Screening crystals of two elements by volume per atom

The question is which of these 12 crystals of two elements has a volume per atom of 22.53 Å³, within 1.00 Å³. The volume per atom is calculated with RPBE in VASP, one candidate at a time. The following list gives the mean atomic mass of each candidate, known in advance.

| candidate | structure | mean atomic mass (u) |
|---|---|---|
| MgO2 | Pa-3 | 18.77 |
| InSb | zinc blende | 118.29 |
| SnO2 | rutile | 50.24 |
| CrW7 | C2/m | 167.36 |
| ScN | rock salt | 29.48 |
| SnTe | rock salt | 123.16 |
| AgRe | Cmmm | 147.04 |
| TaSi2 | I4/mmm | 79.04 |
| B13C2 | R-3m | 10.97 |
| GeC | R-3m | 42.32 |
| NbO2 | P4_2/mnm | 41.63 |
| NbN | wurtzite | 53.46 |

Among crystals of two elements, a higher mean atomic mass has mostly gone with a larger volume per atom in earlier results, so the next candidate is chosen accordingly.

I started with SnO2 and got a volume per atom of 12.86 Å³. Too low. The next candidate is InSb, whose mean atomic mass is higher at 118.29 u, and it gives 37.88 Å³. Linearly, the last two results point to a mean atomic mass near 76.54 u. The next candidate is TaSi2, whose mean atomic mass of 79.04 u is nearest, and it gives 14.95 Å³. After three runs, the search ends without a match. Going by the results so far and the rule that guided the search, the crystal we want should have a mean atomic mass between 79.04 u and 118.29 u, but none of the untried candidates falls in that window. The closest result was that of TaSi2, at 14.95 Å³.